The task is to find which of 12 crystals that contain bromine reaches a volume per atom of 40.0 Å³ ±0.8 Å³. Candidates are run one by one with PBE in VASP. Known mean atomic mass of each candidate:

```json
[
  {"candidate": "Pb2SbBr", "structure": "P3m1", "mean atomic mass (u)": 154.02},
  {"candidate": "KNi2PBr", "structure": "I4mm", "mean atomic mass (u)": 53.47},
  {"candidate": "Na4MgTe2BrCl", "structure": "I4mm", "mean atomic mass (u)": 54.09},
  {"candidate": "LiAgIBr", "structure": "R3m", "mean atomic mass (u)": 80.40},
  {"candidate": "Sn2SbBr", "structure": "R-3m", "mean atomic mass (u)": 109.77},
  {"candidate": "CaHBr", "structure": "P6_3/mmc", "mean atomic mass (u)": 40.33},
  {"candidate": "Cs4NbTlBr12", "structure": "R-3m", "mean atomic mass (u)": 99.32},
  {"candidate": "Sr2CuCBr", "structure": "P4/mmm", "mean atomic mass (u)": 66.14},
  {"candidate": "Na3AuBr4", "structure": "I4/mmm", "mean atomic mass (u)": 73.19},
  {"candidate": "TlBr", "structure": "rock salt", "mean atomic mass (u)": 142.14},
  {"candidate": "Na3ScBr4F2", "structure": "I4/mmm", "mean atomic mass (u)": 47.15},
  {"candidate": "Li3BrCl2", "structure": "P-6m2", "mean atomic mass (u)": 28.60}
]
```

The choice uses a trend from earlier results for crystals that contain bromine: where the mean atomic mass is higher, the volume per atom is mostly larger too. The first candidate is Sr2CuCBr, with a volume per atom of 23.5 Å³. Fell short. Next, TlBr, whose mean atomic mass is higher at 142.14 u, gives 38.8 Å³. A linear estimate from the last two points gives a mean atomic mass of about 148.10 u. Pb2SbBr (154.02 u) is nearest and gives 39.5 Å³. So this one matches 40.0 Å³, and the search ends here.